### Which biaxial strain in the (001) plane sets the mean nearest-neighbour distance of CaPbTe2 (P4/mmm) to a given value

Target: mean nearest-neighbour distance of CaPbTe2 (P4/mmm) equal to 3.229 Å within 0.001 Å, varying biaxial strain in the (001) plane. Method TPSS, code VASP. The setting can only take the values 0, +0.8, +1.6 and +2.4 %.

Starting at +2.4 % gives 3.221 Å.

Too low at the extreme setting means the remaining settings are all on one side. The next run uses +1.6 % and returns 3.226 Å.

A straight-line estimate through the last two runs gives about +1.12 %. Running the nearest setting, +0.8 %, yields 3.231 Å.

The search ends without a setting inside the tolerance. 3.229 Å lies between the results of the neighbouring settings +0.8 % and +1.6 %. Of the two, +0.8 % is closer, with 3.231 Å. Drawing a straight line between both results gives about +1.12 % at the target.